I want to find, among 8 crystals of space group I4/mmm that contain tellurium, one with a formation energy of -1.01 eV/atom, within 0.03 eV/atom. I compute the candidates one after another with PET-MAD-S 1.6 in UPET.

Earlier calculations give the following volume per atom for the candidates.

| candidate | volume per atom (Å³) |
|---|---|
| Ge5Te4S | 25.442 |
| Sn5Te4S | 31.103 |
| Sn3PbTe2Se2 | 30.755 |
| Ba3Zr2Te7 | 37.741 |
| Pb5Te4S | 33.502 |
| Sn5Te3S2 | 29.602 |
| InPb4Te5 | 34.367 |
| Ba3Sn2Te7 | 37.734 |

For crystals of space group I4/mmm that contain tellurium, earlier results show the volume per atom and the formation energy mostly moving in opposite directions: a larger volume per atom, a lower formation energy. I choose the candidates with this in mind.

1. I begin with Sn5Te4S and obtain a formation energy of -0.28 eV/atom.
2. Too high. The next candidate has a larger volume per atom: Ba3Sn2Te7 (37.734 Å³). The result is -1.03 eV/atom.

This is the crystal sought. The search is complete.